Which of the films with (001) faces has the wanted electron affinity

Among 12 films with (001) faces, one with an electron affinity of 4.342 eV is wanted. Results within 0.100 eV count as a match. The electron affinity comes from PBE calculations in GPAW, done for one candidate after another. Earlier calculations give the mean nearest-neighbour distance for every candidate. We collect them in the following table.

| candidate | crystal structure | film | mean nearest-neighbour distance (Å) |
|---|---|---|---|
| KNaTe(001) | Pnma | 14.1 Å | 3.2063 |
| Sc2AlN3(001) | Immm | 9.2 Å | 2.0612 |
| SiGeO4(001) | P2/c | 7.0 Å | 1.7245 |
| BaSrTe2(001) | – | 13 Å, Ba at the surface | 3.3523 |
| AgBr(001) | rock salt | 11.7 Å | 2.8672 |
| Bi2Se3(001) | Pnma | 22.9 Å | 2.7696 |
| Nb3N5(001) | Cmcm | 5.2 Å | 1.9309 |
| Cs2CdF4(001) | I4/mmm | 22.3 Å | 2.4869 |
| NaMnF4(001) | P2_1/c | 8.4 Å | 1.9271 |
| BiVO4(001) | I4_1/a | 5.9 Å | 1.8252 |
| MgZnCdO3(001) | – | 9 Å, Cd at the surface | 2.1260 |
| SnO2(001) | – | 8 Å, Sn at the surface | 2.0247 |

We use a trend to guide the search. For films with (001) faces, earlier results link a larger mean nearest-neighbour distance to a smaller electron affinity in most cases.

I started with SiGeO4(001). The calculation gives 4.497 eV.

This is too high. The next choice is BiVO4(001), which has a larger mean nearest-neighbour distance of 1.8252 Å. Its result is 4.724 eV.

The result for BiVO4(001) is further from the target than before. The rule of thumb predicted the opposite. So the mean nearest-neighbour distance does not explain everything. The search continues from here. Since the value is too high, the search moves to a larger mean nearest-neighbour distance. The next candidate is Nb3N5(001), with 1.9309 Å. It gives 4.877 eV.

With Nb3N5(001), the search moved in the wrong direction. This goes against the rule of thumb. Other things besides the mean nearest-neighbour distance must matter. The next step follows. Since the value is too high, the search moves to a larger mean nearest-neighbour distance. The next candidate is MgZnCdO3(001), with 2.1260 Å. It gives 4.275 eV.

The target of 4.342 eV is met within the tolerance. The search over crystals took four runs.